# Search for a target minimum direct gap among crystals that contain calcium

The minimum direct gap of 8 crystals that contain calcium is calculated one candidate at a time, with SCAN in VASP, until one comes within 0.10 eV of 1.80 eV. Structural relaxation preceded these calculations and was performed with PBEsol.

Known values of the mean atomic mass for all candidates are given in the table.

<table>
<tr><th>candidate</th><th>structure</th><th>mean atomic mass (u)</th></tr>
<tr><td>CaCu2SnSe4</td><td>I-4</td><td>75</td></tr>
<tr><td>SrCaZr2O6</td><td>P4/mmm</td><td>41</td></tr>
<tr><td>Ca2SbBr</td><td>P-6m2</td><td>70</td></tr>
<tr><td>CaTiAl2O6</td><td>P4/mmm</td><td>24</td></tr>
<tr><td>BaCaZr2O6</td><td>P4/mmm</td><td>46</td></tr>
<tr><td>Ca3SbN</td><td>Pm-3m</td><td>51</td></tr>
<tr><td>CaGaTlN2</td><td>Cm</td><td>68</td></tr>
<tr><td>SrCaZrHfO6</td><td>F-43m</td><td>49</td></tr>
</table>

Earlier results for crystals that contain calcium show that a higher mean atomic mass mostly goes with a smaller minimum direct gap. This tendency guided the choice of candidates.

The first candidate is SrCaZrHfO6, with a calculated minimum direct gap of 4.05 eV.

To lower the result, a candidate with a higher mean atomic mass is selected: Ca2SbBr (70 u), giving 1.74 eV.

As the result lies within the tolerance, the search ended with this crystal.